## Which of the crystals of four elements has the required refractive index?

We are given 15 crystals of four elements and wish to find one whose refractive index lies within 0.020 of 2.120. The refractive index is computed for a single candidate at a time, with r2SCAN+D3(BJ) in the unnamed plane-wave code. We begin with the band gap of each candidate, known from previous calculations and set out below.

\begin{tabular}{lrr}
\hline
candidate & structure & band gap (eV) \\
\hline
Sr2ZrPdO6 & Fm-3m & 1.8 \\
Mg2ZnCdTe4 & Pm & 2.1 \\
LaScBr4Cl2 & Pm & 2.7 \\
ZnAg2SiS4 & Pmn2\_1 & 1.9 \\
ScAlGa4N6 & Cm & 2.9 \\
La2MgGeO6 & R-3 & 4.9 \\
Ba2SiGeN4 & I-4 & 2.8 \\
Hf2SiGeO8 & I-4m2 & 5.7 \\
MgCu2SiS4 & I-42m & 2.2 \\
Ca2SiGeN4 & I-4 & 4.4 \\
Mg2GeSnO6 & C2/m & 3.3 \\
La2MgHfO6 & R-3 & 4.9 \\
Sr2SiGeO6 & Fm-3m & 2.2 \\
Ba2LaTaO6 & C2/m & 4.1 \\
Ba2LaNbO6 & C2/m & 3.6 \\
\hline
\end{tabular}

For crystals of four elements, earlier results indicate that the refractive index is mostly lower where the band gap is larger. We let this steer the search. The first candidate is ScAlGa4N6, whose refractive index comes out at 2.323. Since the value is too high, we choose Ba2LaTaO6, with a larger band gap of 4.1 eV, and obtain 2.078. A linear estimate from the last two results points to a band gap of roughly 3.9 eV. Among those not yet tried, Ba2LaNbO6 lies nearest with 3.6 eV, and we obtain 2.120. This crystal is therefore the one we wanted, found after three runs.